## Adjustment of the volume per atom of Al2AsP (P-4m2) by variation of share of Al replaced by Ga

This section determines the share of Al replaced by Ga required for Al2AsP (P-4m2) to reach a volume per atom of 21.23 Å³ within 0.01 Å³. All runs were performed in UPET 0.3.1 at the PET-MAD-S 1.6+D3(BJ) level. Calculations are available only at 0, 25, 50, 75 and 100 %.

At 100 %, the first calculation yielded 21.16 Å³. A value that was too low was obtained with the first run, which used an extreme setting. Settings on one side only are left to be tried. 50 % was run next and yielded 21.29 Å³. A linear estimate from the last two results places the target near 73 %. The closest available setting is 75 %, which gave 21.23 Å³. This is within the tolerance of the target, and the search was ended after three runs.

A complete list of the runs, in the order in which they were performed, is given in the table below.

\begin{tabular}{lr}
\hline
share replaced (\%) & volume per atom (Å³) \\
\hline
100 & 21.16 \\
50 & 21.29 \\
75 & 21.23 \\
\hline
\end{tabular}